Search over biaxial strain in the (0001) plane for the target mean nearest-neighbour distance of TaCuN2 (R-3m)

For TaCuN2 (R-3m), we vary the biaxial strain in the (0001) plane and calculate the mean nearest-neighbour distance with MACE-MPA-0 in MACE until it meets 1.911 Å, within 0.001 Å. We can run calculations only at -2.4, -1.2, 0, +1.2 and +2.4 %.

A first run at 0 % returns 1.914 Å. Because stretching a crystal usually moves its atoms apart, a result that is too high points to -1.2 % as the next setting. That run gives 1.911 Å. With the result inside the tolerance around the target of 1.911 Å, the search finishes after two runs.